I go through 10 crystals that contain silicon one by one, calculating the density with PET-OMat-S in UPET 0.3.1, until one is within 0.200 g/cm³ of 7.202 g/cm³.

The candidates with their known mean atomic mass:

| candidate | structure | mean atomic mass (u) |
|---|---|---|
| Co3Pt2Si10 | R-3m | 56.5 |
| SiGe3 | P-3m1 | 61.5 |
| ZrTiW2Si4 | Pmm2 | 77.4 |
| Mn4SiGe3 | R3 | 58.2 |
| Ni2PtRuSi4 | Pm | 65.7 |
| Ti3NbSi4 | Pmm2 | 43.6 |
| Pd2SiGe | P2_1/c | 78.4 |
| VNiSi | P-62m | 45.9 |
| HfTiSi8C10 | Cm | 28.6 |
| VSi4C5 | P3m1 | 22.3 |

For crystals that contain silicon, earlier results suggest that the density is mostly higher where the mean atomic mass is higher. I pick candidates on that basis.

The first crystal I calculate is ZrTiW2Si4, with a density of 8.134 g/cm³. Too high. I switch to a lower mean atomic mass, choosing Ni2PtRuSi4 at 65.7 u: 8.222 g/cm³. Against the rule of thumb, Ni2PtRuSi4 takes me further from the target. The mean atomic mass alone does not decide it, and I go on. Since the value is too high, I pick Mn4SiGe3, whose mean atomic mass is lower at 58.2 u. Result: 7.341 g/cm³. That is the one. I stop here.